## Finding the shear strain between [001] and [110] that gives Ca3SnO (Pm-3m) a chosen mean nearest-neighbour distance

Which shear strain between [001] and [110] gives Ca3SnO (Pm-3m) a mean nearest-neighbour distance of 2.6006 Å, to within 0.0008 Å? r2SCAN+rVV10 runs in VASP 6.6.1 settle this. Runs are possible only at the following settings: 0, +2.25, +4.5 and +6.75 %.

Starting at 0 %, the result is 2.6061 Å.

Since the first run sat at one end of the range and came out too high, only the settings on the opposite side are left. +2.25 % is next and gives 2.6007 Å. That is within the tolerance. The search stops here, after two runs.